## The biaxial strain in the (001) plane required for a target mean nearest-neighbour distance of Al5Sb3Te3 (Pmm2)

At which biaxial strain in the (001) plane does the mean nearest-neighbour distance of Al5Sb3Te3 (Pmm2) reach 2.6276 Å, within 0.0004 Å? PET-OMat-S+D3(BJ) calculations in UPET answer this. Calculations are available only at the following settings: 0, +0.5, +1 and +1.5 %.

A first run is made at 0 %. It gives 2.6249 Å. The value so far is too low. Since stretching a crystal usually moves its atoms apart, the next run uses +1 %, which gives 2.6305 Å. Drawing a straight line through the last two results puts the target near +0.48 %. At +0.5 %, the nearest setting, the value is 2.6278 Å. The value falls inside the tolerance around the target, 2.6276 Å, and the search ends.

The complete sequence of runs is summarised below.

| strain (%) | mean nearest-neighbour distance (Å) |
|---|---|
| 0 | 2.6249 |
| 1 | 2.6305 |
| 0.5 | 2.6278 |